We sought which of 10 crystals that contain indium has a minimum direct gap of 1.1 eV, within 0.1 eV, calculating the minimum direct gap one candidate at a time with MS2 in GPAW 26.7.0. The geometries were taken from earlier relaxations performed with PBE+D3(BJ).

The table below gives the known mean atomic mass for all candidates.

| candidate | mean atomic mass (u) |
|---|---|
| InSe (P6_3/mmc) | 97 |
| In8Te3Se3S2 (P3m1) | 100 |
| GaInSeS (R3m) | 74 |
| InSbTe2S (R3m) | 105 |
| InS (P6_3/mmc) | 73 |
| InSe (R3m) | 97 |
| InTe (P6_3/mmc) | 121 |
| InSbSe3 (R3m) | 95 |
| In2SeS (P6_3mc) | 85 |
| GaInSeS (P3m1) | 74 |

Among crystals that contain indium, a higher mean atomic mass has mostly gone with a smaller minimum direct gap in earlier results, and the choice of candidates is guided by this.

Calculated first, In8Te3Se3S2 has a minimum direct gap of 0.4 eV.

The value lies below the target, and the next candidate, InS, has a lower mean atomic mass of 73 u. It yields 1.1 eV.

The search therefore ends with this crystal, which is the one that was sought.